## The maximum gap near the Fermi level of point defects in crystals that contain germanium and the selection of a candidate

Calculations with r2SCAN in VASP 6.6.1 were made one candidate at a time to find which of 10 point defects in crystals that contain germanium had a maximum gap near the Fermi level of 0.471 eV, with a tolerance of 0.070 eV. For each candidate, the distance to the site's neighbours was available from previous calculations, as the table shows.

```
candidate    crystal structure                             defect  mean distance to neighbours (Å)
SiGe2Sn3N8                  Pm                            11.1% V                            1.859
GeC                       P3m1          N-doped, cell of 30 atoms                            2.013
GeSnSb4Te8                   –  Bi-doped, sheet, cell of 28 atoms                            3.107
Ge4Sn3Te6Se                 Cm         Ga-doped, cell of 42 atoms                            3.073
GeSnTeS                    R3m         Al-doped, cell of 28 atoms                            2.345
SrAlGeH                   P3m1         Hg-doped, cell of 72 atoms                            2.095
Si7Ge                    P-43m         Sn-doped, cell of 32 atoms                            2.536
Si2GeN4                 spinel          C-doped, cell of 28 atoms                            1.917
SiGe4                     C2/m                           16.7% As                            2.502
HfGeO4                  I4_1/a          P-doped, cell of 24 atoms                            2.194
```

For point defects in crystals that contain germanium, earlier work had found that the maximum gap near the Fermi level tended to be smaller when the distance to the site's neighbours was larger. This served as a guide in choosing candidates.

A first calculation, for C-doped Si2GeN4, gave a maximum gap near the Fermi level of 2.817 eV. This was too high, so a crystal with a larger distance to the site's neighbours was taken next: Bi-doped GeSnSb4Te8, whose distance to the site's neighbours was 3.107 Å. It gave 0.472 eV. This crystal was therefore the one sought, and the search ended after two runs.